For Si (diamond), the strain along [001] under uniaxial stress giving a uniaxial stress of 3.6 GPa (within 0.4 GPa) is determined by a series of PBEsol runs in VASP 6.6.1. No settings other than -3, -1.5, +1.5 and +3 % were considered in the runs.

At +1.5 %, the first run yields 1.9 GPa.

It is known that more stretching needs more tensile stress. As the current value is too low, +3 % is run next and gives 3.8 GPa.

This is within the tolerance, and the search is ended.

An interpolation between the runs gives about +2.84 % as the setting for exactly 3.6 GPa.